For MnCoSn2O6 (R3), the biaxial strain in the (0001) plane that brings the mean nearest-neighbour distance to 2.0262 Å within 0.0020 Å was sought through calculations with PBEsol in VASP 6.6.1. The settings available for the runs are limited to -3.6, -2.4, -1.2 and 0 %.

The search was begun at 0 %, where 2.0412 Å was obtained. Because stretching a crystal usually moves its atoms apart, a value that is too high indicates on which side the next setting should lie. Accordingly, -2.4 % was tried, with a result of 2.0226 Å. As the target is bracketed by -2.4 % and 0 %, the next calculation was carried out at -1.2 %, which gave 2.0312 Å. The search was concluded without success. Neighbouring settings -2.4 % and -1.2 % give results on either side of 2.0262 Å, but outside the tolerance. A linear estimate puts the target at roughly -1.9 %, while the best available result is 2.0226 Å, for -2.4 %.

A complete list of the runs, arranged in order of execution, is given in the following table.

| strain (%) | mean nearest-neighbour distance (Å) |
|---|---|
| 0 | 2.0412 |
| -2.4 | 2.0226 |
| -1.2 | 2.0312 |